**Search among crystals that contain antimony for a target Fermi velocity**

Our aim was to identify, among 8 crystals that contain antimony, a crystal with a Fermi velocity of 7.71 ×10⁵ m/s to within 0.20 ×10⁵ m/s. Each candidate's Fermi velocity was calculated in turn with revPBE in GPAW. The structures used here were relaxed beforehand with PBEsol. The mean atomic mass of every candidate is already known and is listed in the table below.

\begin{tabular}{lrr}
\hline
candidate & structure & mean atomic mass (u) \\
\hline
In2SbN & P3m1 & 91.4 \\
AlGaSbN & Pmm2 & 58.1 \\
Li2InSb & P4/mmm & 62.6 \\
InBSb2 & P3m1 & 92.3 \\
AlInSbN & Pmm2 & 69.4 \\
GaAlSb2 & R-3m & 85.1 \\
AlBSbN & Pmm2 & 43.4 \\
AuSbTe2 & P3m1 & 143.5 \\
\hline
\end{tabular}

Earlier results for crystals that contain antimony show that those with a higher mean atomic mass mostly have a lower Fermi velocity, and this was used to guide the choice of candidates.

1. A first calculation, for AuSbTe2, yielded a Fermi velocity of 4.23 ×10⁵ m/s.
2. The result was too low. We therefore chose a candidate with a lower mean atomic mass, InBSb2 with 92.3 u, and obtained 4.79 ×10⁵ m/s.
3. As that fell short of the target, AlGaSbN followed, a crystal with a lower mean atomic mass (58.1 u), and it gave 7.63 ×10⁵ m/s.

This is the crystal that was sought, so the search ended here after three runs.